# Search over biaxial strain in the (0001) plane for the mean nearest-neighbour distance of NaTaN2 (R-3m)

The question was at which biaxial strain in the (0001) plane the mean nearest-neighbour distance of NaTaN2 (R-3m) reached 2.2149 Å, within 0.0020 Å. It was answered with PBEsol calculations in Quantum ESPRESSO. Runs were available for 0, +1.5, +3 and +4.5 %, and only for these.

The search began at 0 %, which gave 2.1988 Å.

It is known that stretching a crystal usually moves its atoms apart. With the value too low, +3 % was chosen next and gave 2.2302 Å.

Taking a straight line through the previous two runs, the target lay at about +1.5 %. +1.5 % was the nearest setting available and gave 2.2144 Å.

With this the target of 2.2149 Å was met within the tolerance, and the search stopped.